There are 13 crystals that contain scandium to choose from. The aim is an effective hole mass of 0.9 mₑ, within 0.1 mₑ. Candidates are calculated one after the other with PBE in VASP 6.6.1. The following table lists the band gap of the candidates. Each value is taken from earlier calculations.

```
candidate	band gap (eV)
ScBiN2 (C2/m)	0.4
Sc2HfSiO7 (Cm)	4.4
YScAlInN4 (Pmm2)	1.4
Lu2ScInN4 (R3m)	0.9
YScGaN3 (Pm)	1.1
MgScTe2I (I-4m2)	0.9
YScAl2In4N8 (Fmm2)	0.5
RbMgScN2 (P-4m2)	1.3
ScAlBr4Cl2 (P-1)	2.1
YScO3 (P3m1)	3.6
YSc4GaN6 (C2)	0.5
Sc2Ga3InN6 (P3m1)	0.7
Sc2AlGaO6 (R-3)	4.6
```

Within crystals that contain scandium, crystals with a larger band gap mostly show a larger effective hole mass. This comes from earlier results. It guides which candidate we try.

YScGaN3 is the first candidate. It gives an effective hole mass of 0.6 mₑ.

Since the result is too low, the next candidate has a larger band gap. It is YScAlInN4, whose band gap is 1.4 eV. The calculation gives 0.6 mₑ.

The value lies below the target. So the next candidate should have a larger band gap. We take YScO3, whose band gap is 3.6 eV. The result is 0.9 mₑ.

The result lies within the tolerance. So this is the crystal sought.